Using the unnamed code and PBEsol, we search for the biaxial strain in the (001) plane at which CsRbOs4O12 (I-4m2) reaches a density of 7.52 g/cm³ within 0.01 g/cm³. Calculations are available only at the following settings: -3, -2, -1 and 0 %.

To start, we try −1 %, which gives 7.61 g/cm³. Physics tells us that stretching a crystal usually lowers its density. With the current value too high, the search moves to 0 %, which gives 7.52 g/cm³. We have reached the target of 7.52 g/cm³ within the tolerance, so we stop.